**Memo: which of the crystals of space group P3m1 meets the wanted elastic constant C12**

This memo covers a search through 14 crystals of space group P3m1 for an elastic constant C12 of 191.36 GPa, with a tolerance of 6.00 GPa. I run PBEsol calculations in VASP on one candidate at a time.

The table below lists the mean nearest-neighbour distance of each candidate from earlier calculations.

| candidate | mean nearest-neighbour distance (Å) |
|---|---|
| AuPdSnSb | 2.7522 |
| GaB5As3P3 | 2.0357 |
| ScGaAsP | 2.4330 |
| Ga3InSb3As | 2.6065 |
| Cd6SeS5 | 2.5359 |
| TaWN | 2.1325 |
| Zn6TeS5 | 2.3390 |
| ScGa2InO6 | 2.0147 |
| AlIn5As3P3 | 2.5362 |
| Hg3SeS2 | 2.5659 |
| Zn2CdSe3 | 2.4690 |
| AlIn3N4 | 2.0505 |
| ZrHfCO | 2.2641 |
| AlGaIn2Sb4 | 2.7055 |

Earlier results for crystals of space group P3m1 show that those with a larger mean nearest-neighbour distance mostly have a lower elastic constant C12. This relation guides the choice among the candidates. The first calculation, for AlGaIn2Sb4, gives an elastic constant C12 of 33.56 GPa. The value lies below the target, which points to a smaller mean nearest-neighbour distance. The next candidate is ScGa2InO6, with 2.0147 Å, and it yields 195.71 GPa. This is the crystal I was looking for, so the search ends here.